Which of 15 point defects in crystals that contain chromium has a defect formation energy of 9.34 eV, within 0.20 eV? To find out, we calculate the defect formation energy with r2SCAN in the unnamed code, one candidate at a time.

The table below lists the maximum shift of a host atom for each candidate, taken from earlier calculations.

| candidate | crystal structure | defect | max. shift of a host atom (Å) |
|---|---|---|---|
| Cr2FeS4 | spinel | Cr vacancy, cell of 27 atoms | 0.14 |
| NbCrW2P2 | P4mm | W-on-Nb antisite, cell of 24 atoms | 0.03 |
| Nb2Cr2CN | P2_1/m | H interstitial, cell of 25 atoms | 0.08 |
| Nb2CrWN2 | P4mm | Nb-on-W antisite, cell of 24 atoms | 0.03 |
| TiCrMo2B4 | Amm2 | Mo vacancy, cell of 23 atoms | 0.09 |
| CrMoCN | P-6m2 | C-on-N antisite, cell of 32 atoms | 0.01 |
| CrAl3Cd2S8 | R-3m | S vacancy (next to 3 Al and 1 Cd), cell of 27 atoms | 1.06 |
| MnCr2O4 | spinel | Cr vacancy, cell of 27 atoms | 0.30 |
| Cr2CdS4 | spinel | Cr vacancy, cell of 27 atoms | 0.16 |
| NbCr2 | cubic Laves | Cr vacancy, cell of 23 atoms | 0.07 |
| CrB | Cmcm | H interstitial, cell of 25 atoms | 0.08 |
| LiCr3O8 | Pnnm | Cr vacancy (4-fold site), cell of 47 atoms | 1.07 |
| ZnCr2O4 | I4_1/amd | O vacancy, cell of 27 atoms | 0.32 |
| CrFeO3 | R-3 | Fe-on-Cr antisite, cell of 40 atoms | 0.03 |
| CrPb2O5 | C2/m | Cr-on-Pb antisite (5-fold site), cell of 32 atoms | 0.65 |

Our choice was guided by earlier results for point defects in crystals that contain chromium, which show that those with a larger maximum shift of a host atom mostly also have a higher defect formation energy. We start with the W-on-Nb antisite in NbCrW2P2. Its defect formation energy is 0.84 eV. That lies below the target, so we move to the Cr vacancy in LiCr3O8, which has a larger maximum shift of a host atom of 1.07 Å. The calculation gives 9.29 eV. This crystal fulfils the target of 9.34 eV. It is the one we were looking for, found after two runs.